Finding the share of Ga replaced by In that gives GaN (zinc blende) the lattice parameter a we want

At which share of Ga replaced by In does GaN (zinc blende) reach a lattice parameter a of 4.7556 Å, within 0.0200 Å? I worked this out with PET-MAD-S 1.6 calculations in UPET 0.3.1. For the setting itself, the options are limited to 0, 25, 50, 75 and 100 %.

The first run, at 0 %, gave 4.4973 Å.
After the first result came back too low at an end of the range, the search could only go one way. 25 % was next in line and returned 4.6231 Å.
Drawing a straight line through the last two results puts the target near 51 %, so I went to the closest setting, 50 %, and got 4.7460 Å.
That was close enough, so the search ended after three runs.